Which of 14 films that contain selenium has an electron affinity of 3.007 eV, within 0.100 eV? Runs with PBEsol in SIESTA test one candidate at a time. Known values of mean nearest-neighbour distance from earlier calculations are given in the table for each candidate.

| candidate | crystal structure | film | mean nearest-neighbour distance (Å) |
|---|---|---|---|
| BaSe(001) | rock salt | 16.4 Å | 3.2361 |
| Cd2TeSe(100) | P4/nmm | 8.3 Å | 2.6530 |
| SiSe2O6(010) | P2_1/c | 6.5 Å | 1.8010 |
| AgAuSe2(010) | – | 8 Å, Ag at the surface | 2.5339 |
| GaAgSe2(110) | I-42d | 8.6 Å | 2.4495 |
| SiSnSeO3(010) | – | 9 Å, Se at the surface | 1.8969 |
| Ti3Sn3Se2S10(110) | – | 8 Å, Se at the surface | 2.4207 |
| ZnSe(110) | zinc blende | 6.1 Å | 2.4264 |
| Pb2SeS(11-20) | R-3m | 4.2 Å | 2.7599 |
| GaCuSe2(110) | I-42d | 5.9 Å | 2.3941 |
| Si4SeO7(110) | – | 12 Å, Se at the surface | 1.6732 |
| InCuSeS(11-20) | P3m1 | 6.0 Å | 2.3895 |
| TaSeN(010) | P2_1/c | 11.5 Å | 2.1878 |
| Zn2SeS(11-20) | R3m | 3.9 Å | 2.3032 |

Among films that contain selenium, a larger mean nearest-neighbour distance mostly goes with a smaller electron affinity, according to earlier results. We use this to choose the next candidate. TaSeN(010) is calculated first. The electron affinity is 5.860 eV. This is too high. The next choice is BaSe(001), whose mean nearest-neighbour distance is larger, at 3.2361 Å. It gives 1.790 eV. A straight line through the last two results puts the target at a mean nearest-neighbour distance of about 2.9226 Å. Of the candidates left, Pb2SeS(11-20) comes nearest with 2.7599 Å, and it gives 3.011 eV. This crystal is the one sought. The search ends.